This section follows a search among 15 crystals of space group Imm2 for a maximum zone-centre phonon frequency without LO shift of 394.07 cm⁻¹, within 10.00 cm⁻¹, in which the candidates are calculated one at a time with PBE in GPAW 26.7.0. As a starting point, the following table lists the bulk modulus for each candidate, as known from earlier calculations.

| candidate | bulk modulus (GPa) |
|---|---|
| TaNbSb2 | 131.5 |
| AlGaInAs3 | 59.3 |
| Al3SbAs2 | 60.5 |
| AlGa2Sb2As | 51.5 |
| In3SbAsP | 45.9 |
| In2BAsP2 | 72.9 |
| ZnHg2Te3 | 37.5 |
| GaIn2Sb2As | 41.9 |
| In3AsP2 | 56.8 |
| BeCd2Se2S | 55.6 |
| Nb2CS | 221.9 |
| Cd3TeSeS | 44.3 |
| TaNbN2 | 326.4 |
| MgCd2Se2S | 48.2 |
| TaNbP2 | 197.7 |

For crystals of space group Imm2, earlier results suggest a simple guide: a higher bulk modulus usually comes with a higher maximum zone-centre phonon frequency without LO shift. The choice of candidates follows this rule. Taking In3SbAsP as the first candidate, we obtain a maximum zone-centre phonon frequency without LO shift of 273.18 cm⁻¹. Since the result falls short of the target, we turn to a higher bulk modulus and take TaNbSb2, with 131.5 GPa, which gives 226.93 cm⁻¹. The result for TaNbSb2 departs from the target, against the rule of thumb, which makes clear that the bulk modulus is not all that counts. The search proceeds nonetheless. To raise the result, a crystal with a higher bulk modulus is chosen, namely TaNbP2 at 197.7 GPa, and it yields 391.48 cm⁻¹. This is the crystal that was sought, and the search ends here.